**Choosing among crystals of space group Amm2 by their maximum zone-centre phonon frequencies without LO shift**

Which of 14 crystals of space group Amm2 has a maximum zone-centre phonon frequency without LO shift of 382 cm⁻¹, within 30 cm⁻¹? The maximum zone-centre phonon frequency without LO shift is calculated with PBEsol in VASP, one candidate at a time.

The volume per atom of the candidates, from earlier calculations, is as follows.

| candidate | volume per atom (Å³) |
|---|---|
| GeSnO3 | 13.35 |
| Sr2ScNbO6 | 13.26 |
| TiCrH | 9.74 |
| AlB3N4 | 7.02 |
| NbPb2BiO6 | 16.78 |
| Al4AsP3 | 21.05 |
| Ga2In2SbP3 | 24.71 |
| Al3BSb4 | 26.34 |
| ScNbF8 | 11.92 |
| Ga3AlAs4 | 22.74 |
| Hf3TiN2 | 14.28 |
| Ba2ZrGeO6 | 13.55 |
| In4AsP3 | 26.08 |
| Ga4AsP3 | 20.69 |

For crystals of space group Amm2, earlier results show that volume per atom and maximum zone-centre phonon frequency without LO shift mostly move in opposite directions: a larger volume per atom usually means a lower maximum zone-centre phonon frequency without LO shift. The choice follows from this.

1. The search starts with Ba2ZrGeO6, which gives 715 cm⁻¹.
2. The result is above the target. We therefore turn to a crystal with a larger volume per atom, namely Ga4AsP3 (20.69 Å³), and obtain 356 cm⁻¹.

Since this result lies within the tolerance, this crystal is the one sought.